The aim here is to find the biaxial strain in the (001) plane at which the band gap of Ba2TiPbO6 (Fm-3m) comes to 1.87 eV, within 0.02 eV. Each step is a PBEsol calculation run in VASP. Since calculations could be done at -3.6, -2.4, -1.2 and 0 % only, the question must be answered among these values.

Starting at 0 %, we find 1.50 eV.

-2.4 % comes next, because the first run sat at an extreme of the range and fell short. It gives 1.74 eV.

Drawing a straight line through the last two results, we expect the target near -3.7 %. We therefore run at -3.6 %, the closest available setting, and obtain 1.88 eV.

The result is therefore acceptable and no further runs are needed.